At which thickness of a film with (10-10) faces does the mean nearest-neighbour distance of YAuO2 (P6_3/mmc) reach 2.039 Å, within 0.001 Å? This question is answered by calculations with PBEsol in VASP 6.6.1. Calculations can be carried out only at the following settings: 6.1, 9.2, 12.2 and 15.3 Å.

At 15.3 Å, the calculation yields 2.056 Å. An initial value above the target, obtained at the limit of the range, left settings on only one side to try. Next was 12.2 Å: 2.053 Å. The result approached the target but did not reach it. The next run, at 6.1 Å, gives 2.039 Å. The result falls within the tolerance, and the search stops after three runs.

A complete list of the runs, given in the order in which they were performed, appears in the table below.

| thickness (Å) | mean nearest-neighbour distance (Å) |
|---|---|
| 15.3 | 2.056 |
| 12.2 | 2.053 |
| 6.1 | 2.039 |